The task was to set the biaxial strain in the (0001) plane so that AlN (wurtzite) had a minimum direct gap of 3.785 eV, within 0.020 eV. Calculations with PBEsol in the unnamed code answered it. The available settings were -0.75, 0, +0.75 and +1.5 %. No others could be used.

The search began at 0 %, which gave 4.095 eV.
That was too high. One run did not show which way to go, so we tried +0.75 %. It gave 3.942 eV.
From the last two runs, a straight line gave about +1.52 %. We took +1.5 %, the closest available. It gave 3.790 eV.
The result was close enough to the target of 3.785 eV. The search ended after three runs.